The goal is a crystal with a band gap of 1.0 eV, within 0.1 eV. The candidates are 12 crystals of space group Cm that contain nitrogen. We compute them one after another with LDA in Quantum ESPRESSO 7.5. Known values of the formation energy, from earlier calculations, are listed for each candidate in the table.

```
candidate      formation energy (eV/atom)
ScAl2N3                             -1.75
Y3Al2In3N8                          -1.07
Ga6SbN5                             -0.46
WMoN2                               -0.78
Y3Ga2In3N8                          -0.84
ScIn3N4                             -0.64
AlGa3AsPN2                          -0.41
YSc2AlGaIn3N8                       -1.00
ZrSiN2O                             -2.04
Al3B3P2N4                           -0.65
YScN2                               -2.16
ScInN2                              -1.09
```

Earlier results for crystals of space group Cm that contain nitrogen show that a higher formation energy mostly goes with a smaller band gap. This trend guides the choice of candidates.

1. ScInN2 is calculated first. The result is 1.5 eV.
2. The value lies above the target, so we move to a higher formation energy. WMoN2 has -0.78 eV/atom and gives 0.0 eV.
3. The last two results define a straight line. It meets the target at a formation energy of roughly -0.99 eV/atom. We take YSc2AlGaIn3N8 (-1.00 eV/atom), the nearest candidate left, and obtain 1.2 eV.
4. The result is too high. We therefore pick a crystal with a higher formation energy: Y3Ga2In3N8, at -0.84 eV/atom. It gives 1.1 eV.

The search is complete after four runs, as this crystal meets the target within the tolerance.